We calculate the lattice parameter c of TiGe3O8 (C2/m) with PBEsol in GPAW at several values of the share of O replaced by N, and stop when it reaches 4.4846 Å within 0.0005 Å. At present the workflow accepts just the settings 0, 4.17, 6.25 and 12.5 %.

At 6.25 %, the first calculation yields 4.4857 Å. Too high so far. To learn which way to go, we add a run at 0 %, which gives 4.4771 Å.

The results at 0 % and 6.25 % bracket the target. We therefore try 4.17 %, between the two, and get 4.4830 Å. No setting meets the tolerance. The neighbouring settings 4.17 % and 6.25 % bracket 4.4846 Å, and 6.25 % comes closest with 4.4857 Å. Interpolating linearly between them puts the target at about 5.4 %.